Target: a density of 8.323 g/cm³, give or take 0.100 g/cm³. Candidates: 9 crystals that contain selenium. Method: PET-MAD-S 1.6 in UPET 0.3.1, one crystal per run.

Each candidate with its mean atomic mass, which we already have:

```
candidate          mean atomic mass (u)
Cd6TeSe4S (Cm)                     95.8
Mg3CdSeS3 (Pmm2)                   45.1
Cd5Se4S (Immm)                     91.0
SnPb3Se4 (Pm-3m)                  132.0
BiSe (rock salt)                  144.0
MgCdHgSe3 (P3m1)                   95.7
CdCu2SnSe4 (I-4)                   84.3
Sc2ZnSe4 (spinel)                  67.3
Sn5Te2Se2S (Imm2)                 103.9
```

In earlier results for crystals that contain selenium, mean atomic mass and density mostly rise together: a higher mean atomic mass, a higher density. That tells us where to look. First candidate: Sc2ZnSe4. Its density comes out at 4.705 g/cm³. Below target. Next is BiSe, with a higher mean atomic mass of 144.0 u. Result: 8.288 g/cm³. That matches the target of 8.323 g/cm³, so this crystal is the one, found after two runs.